### Which of the crystals that contain aluminium has the wanted volume per atom

Among 12 crystals that contain aluminium, one is wanted with a volume per atom of 9.5 Å³, give or take 0.4 Å³. The volume per atom comes from PBEsol calculations in GPAW 26.7.0, run for one candidate at a time. To guide the choice, the mean atomic mass is known for all candidates:

```
candidate,structure,mean atomic mass (u)
TiTaAl6,P-6m2,48.8
Ti2TaAl3,Pmmm,59.6
TiAl5Ir,P4/mmm,53.6
AlGaO3,R3c,28.9
TiAl6W,C2/m,49.2
AlGa5As6,P31m,68.8
NbAlO4,I-4m2,30.6
Nb3Al2Mo3,R32,77.6
AlCuPt,P3m1,95.2
AlGaIn2S6,P-6m2,51.9
ZrHfAlPd,F-43m,100.8
TiNbAlC,P6_3mc,44.9
```

In earlier results for crystals that contain aluminium, the ones with a higher mean atomic mass mostly had a larger volume per atom as well. This serves as a guide for the search. The first candidate is ZrHfAlPd, and its volume per atom comes out as 17.9 Å³. Too high. Moving to a lower mean atomic mass, the next choice is TiAl6W (49.2 u), which yields 15.1 Å³. That is above the target. Next comes AlGaO3, with a lower mean atomic mass of 28.9 u, and it gives 9.3 Å³. So this is the crystal in question, and the search stops after three runs.